## Finding a target formation energy among crystals of three elements

Among 12 crystals of three elements, we look for a formation energy of -2.4471 eV/atom, to within 0.0500 eV/atom, running PET-MAD-S 1.6+D3(BJ) in UPET for one candidate after another.

The table below lists the mean atomic mass of each candidate, which is already known.

| candidate | structure | mean atomic mass (u) |
|---|---|---|
| Sn2BrN | Pmn2_1 | 83 |
| In4Se3S | Pm | 91 |
| Li3BiS3 | R3c | 47 |
| KHF2 | I4/mcm | 20 |
| Sb2Te2S | P3m1 | 106 |
| Mg3ZnI8 | P-3m1 | 96 |
| Nb2Br3Cl5 | P1 | 60 |
| ZnCd2Te3 | Imm2 | 112 |
| ZnCd2Cl6 | P-3m1 | 56 |
| AlGa2As3 | P3m1 | 65 |
| GaTlS2 | P3m1 | 85 |
| Mo2SeS3 | Pmm2 | 61 |

Earlier results for crystals of three elements show that those with a higher mean atomic mass mostly have a higher formation energy. This guides the choice. With ZnCd2Cl6 as the starting point, the result is -1.3997 eV/atom. That is too high, so a crystal with a lower mean atomic mass is next: KHF2, whose mean atomic mass is 20 u. It gives -2.4775 eV/atom. The search ends here, after two runs: this crystal meets the target, -2.4471 eV/atom.